Which of 13 films with (100) faces that contain silicon has a work function of 4.15 eV, within 0.04 eV? We calculate the work function candidate by candidate with PBEsol in VASP 6.6.1. For each candidate, the mean nearest-neighbour distance is known from earlier calculations. The table lists these values.

<table>
<tr><th>candidate</th><th>crystal structure</th><th>film</th><th>mean nearest-neighbour distance (Å)</th></tr>
<tr><td>TiSiGe(100)</td><td>C2/m</td><td>20.6 Å</td><td>2.5249</td></tr>
<tr><td>ScNbSi2(100)</td><td>Pmn2_1</td><td>5.5 Å</td><td>2.5031</td></tr>
<tr><td>Ti2Ni2SiGe(100)</td><td>Pmn2_1</td><td>7.3 Å</td><td>2.3604</td></tr>
<tr><td>CePt2Si2(100)</td><td>P4/nmm</td><td>6.3 Å</td><td>2.5324</td></tr>
<tr><td>NdRh2Si2(100)</td><td>I4/mmm</td><td>8.1 Å</td><td>2.4944</td></tr>
<tr><td>LiZrSiAs(100)</td><td>P4/nmm</td><td>7.3 Å</td><td>2.5140</td></tr>
<tr><td>YNi2Si2(100)</td><td>I4/mmm</td><td>7.8 Å</td><td>2.3700</td></tr>
<tr><td>EuPd2Si2(100)</td><td>I4/mmm</td><td>4.2 Å</td><td>2.4997</td></tr>
<tr><td>Si3GeC2(100)</td><td>I-4m2</td><td>4.9 Å</td><td>1.9500</td></tr>
<tr><td>ZrCuSiAs(100)</td><td>P4/nmm</td><td>3.6 Å</td><td>2.4521</td></tr>
<tr><td>Ni2SiGe(100)</td><td>P2_1</td><td>13.8 Å</td><td>2.3390</td></tr>
<tr><td>PdPtSi(100)</td><td>I-4m2</td><td>10.1 Å</td><td>2.4143</td></tr>
<tr><td>CoNiSi4(100)</td><td>C2/m</td><td>18.5 Å</td><td>2.2832</td></tr>
</table>

Among films with (100) faces that contain silicon, a larger mean nearest-neighbour distance has mostly gone together with a smaller work function in earlier results, and the search makes use of this.

We begin with Ni2SiGe(100) and find 4.65 eV.

Since the result is too high, we go to a larger mean nearest-neighbour distance: TiSiGe(100), at 2.5249 Å, gives 4.24 eV.

This is too high, so we take a crystal with a larger mean nearest-neighbour distance next: CePt2Si2(100), whose mean nearest-neighbour distance is 2.5324 Å. It gives 4.16 eV.

This crystal is the one the search looks for, and the search ends after three runs.